### Finding the biaxial strain in the (001) plane at which PbF4 (I4/mmm) reached a chosen volume per atom

Using rev-vdW-DF2 in VASP, we searched for the biaxial strain in the (001) plane at which the volume per atom of PbF4 (I4/mmm) came to 15.279 Å³, within 0.020 Å³. Because runs were possible at 0, +0.5, +1 and +1.5 % only, the search was restricted to this set of settings.

A first run was made at 0 %. It gave 14.887 Å³. At this point the value was too low. From physics, stretching a crystal usually gives it more volume. Following this, +0.5 % was run next and gave 15.022 Å³. A linear estimate from the last two runs put the target at about +1.45 %. The closest setting available was +1.5 %, and the run there gave 15.291 Å³. Since this lay within the tolerance, no further runs were needed, and three runs had been made in total.